## Finding which of the crystals that contain barium reach a wanted volume per atom

Here 12 crystals that contain barium are screened for a volume per atom of 13.480 Å³, within 0.500 Å³. The volume per atom of each candidate is computed separately with SevenNet-0 in SevenNet. Each candidate's mean atomic mass is already available. The values are given below.

```
candidate              structure  mean atomic mass (u)
Ba4ZrSn3O12                Im-3m                  59.4
Ba2In2O5                    Ima2                  64.9
BaFe2S3                     Cmcm                  57.5
BaAlGaH2O3                 P-62c                  35.5
BaYbMg4Bi4                  C2/m                 124.4
Ba2Sr2RhIrO8                Amm2                  62.4
Ba4CaO5                   I4/mmm                  66.9
Ba4Hf2TiNbO12             I4/mmm                  62.0
BaLi2MgP2O8                  P-3                  26.1
Ba2Ca2Li3MgZn4                Pm                  55.1
BaTi2PbO6                   Amm2                  53.6
BaGeO3          cubic perovskite                  51.6
```

For crystals that contain barium, earlier results link mean atomic mass and volume per atom. Those with a higher mean atomic mass mostly have a larger volume per atom. This relation guides the choice.

Ba4CaO5 is calculated first. The result is 20.680 Å³. Since the result is too high, BaAlGaH2O3 is chosen next for its lower mean atomic mass of 35.5 u. It yields 13.367 Å³. The target was 13.480 Å³, and this result lies within the tolerance. This crystal is therefore the one that was sought.